This search goes through 9 crystals that contain antimony one at a time, calculating the band gap with PBE+D3 in PySCF, until one reaches 0.689 eV within 0.050 eV. The crystal structures had been relaxed beforehand with PBE+D3(BJ). Below, for each candidate, is its mean atomic mass, which is known beforehand.

| candidate | structure | mean atomic mass (u) |
|---|---|---|
| Sb3AsSe3 | R3m | 96.73 |
| BiSbS2I2 | Pmc2_1 | 108.11 |
| Sb2Se3 | Pnma | 96.09 |
| Bi2SbAsS4I4 | Pm | 104.21 |
| Sb2Te2Se | R-3m | 115.54 |
| Bi3SbTe5Se | Pm | 146.57 |
| AuSbAsBr | R3m | 118.39 |
| Sb2Te3 | R-3m | 125.26 |
| Sb4Se3S3 | Pmn2_1 | 82.01 |

Among crystals that contain antimony, a higher mean atomic mass has mostly gone with a smaller band gap in earlier results. The search uses this as a guide. The calculation for Sb2Te3, the first candidate, gives 0.000 eV. Since that is too low, Sb3AsSe3 is run next for its lower mean atomic mass (96.73 u). It gives 0.715 eV. This crystal is the one sought, and the search ends.